This entry records the search for a crystal, among 12 crystals that contain lanthanum, with a formation energy of -2.2242 eV/atom, within 0.1000 eV/atom. The formation energy is calculated with PBEsol in VASP, one candidate at a time. Previous calculations give the following values of the mean nearest-neighbour distance for the candidates.

| candidate | mean nearest-neighbour distance (Å) |
|---|---|
| CsLaSn2S6 (P4/mmm) | 2.69 |
| LaZnNi (P-62m) | 2.72 |
| LaYScTl9 (P3m1) | 3.22 |
| LaYTi2Se6 (Fm-3m) | 2.64 |
| LaCeH4 (R-3m) | 2.35 |
| La2ScBiO6 (R3) | 2.20 |
| LaMgPO (R-3m) | 2.43 |
| KLaH2 (P-3m1) | 2.62 |
| LaScAl2O6 (P4/mmm) | 1.98 |
| NaLaSn2O6 (Imm2) | 2.12 |
| LaLuS3 (C2/m) | 2.68 |
| SrLa3As3S (P-6m2) | 2.91 |

For crystals that contain lanthanum, previous results show a tendency for the formation energy to be higher where the mean nearest-neighbour distance is larger. This is used to guide the search.

LaYTi2Se6 is taken as the starting candidate, and its formation energy is found to be -1.1749 eV/atom. With the value too high, LaCeH4 is chosen next for its smaller mean nearest-neighbour distance of 2.35 Å. The calculation returns -0.5901 eV/atom. Contrary to expectation, LaCeH4 gives a value further from the target. The mean nearest-neighbour distance is evidently not the only factor, and the search proceeds. With the value too high, LaScAl2O6 is chosen next for its smaller mean nearest-neighbour distance of 1.98 Å. The calculation returns -3.2101 eV/atom. From the last two results, a linear estimate suggests a mean nearest-neighbour distance of about 2.12 Å. The nearest candidate still available is NaLaSn2O6, with a mean nearest-neighbour distance of 2.12 Å. It returns -2.2155 eV/atom. The result is within the tolerance, and the search ends with this crystal.